# A target band gap among crystals that contain iodine

We look for a crystal among 10 crystals that contain iodine whose band gap is 0.96 eV, to within 0.20 eV. Candidates are calculated one by one with r2SCAN in GPAW. For each candidate, the formation energy from earlier calculations is as follows.

```
candidate   structure  formation energy (eV/atom)
Cs2TiI3Br3        R3m                       -1.69
Na2PdI6        I4/mmm                       -0.79
Hg2ICl           I4mm                       -0.59
CsBaI3           Pnma                       -2.12
Hg2IBr           I4mm                       -0.55
ScAs2S4I       P4/mmm                       -0.57
KTlPb2I6         C2/m                       -1.11
Rb2IBr         P4/mmm                       -1.96
CsICl2           R-3m                       -1.37
RbAuI3           C2/m                       -0.93
```

In earlier results for crystals that contain iodine, the band gap was mostly smaller when the formation energy was higher. The next candidate is chosen with this in mind.

First we calculate Na2PdI6, which gives 0.16 eV. Too low. Moving to a lower formation energy, the search takes KTlPb2I6, at -1.11 eV/atom, which returns 2.60 eV. A straight line through the two latest results meets the target at a formation energy of about -0.89 eV/atom, so the next candidate is RbAuI3, at -0.93 eV/atom. It yields 0.83 eV. This crystal meets the target of 0.96 eV, and the search stops after three runs.